Among 14 crystals of space group P-43m, we search for one whose density equals 5.434 g/cm³ to within 0.200 g/cm³. Each candidate is calculated in turn with PET-OMat-S in UPET.

The known mean atomic mass of each candidate is shown below.

| candidate | mean atomic mass (u) |
|---|---|
| Ti4PdPt3Ge4 | 97.80 |
| Zn3Cu3P4 | 51.07 |
| Si5Ge3 | 44.79 |
| Mg3Pd3As4 | 69.19 |
| GaIn3As4 | 89.23 |
| Zr4Co4BiSb3 | 97.91 |
| Hg4TeS3 | 128.27 |
| AlIn3As4 | 83.89 |
| Mn3ZnTe4 | 92.57 |
| Fe4P | 50.87 |
| VCu3Se4 | 69.68 |
| Si5Sn3 | 62.07 |
| Hg4TeSe3 | 145.86 |
| Zn4SeS3 | 54.58 |

Earlier results for crystals of space group P-43m show that those with a higher mean atomic mass mostly have a higher density. This trend guides the choice among the candidates.

1. For Si5Ge3, the first candidate, the calculated density is 3.455 g/cm³.
2. As the value is too low, the next candidate should have a higher mean atomic mass. For GaIn3As4, with 89.23 u, the calculation gives 5.266 g/cm³.

The search thus ends with this crystal, which matches the target of 5.434 g/cm³ within the tolerance. In total it took two runs.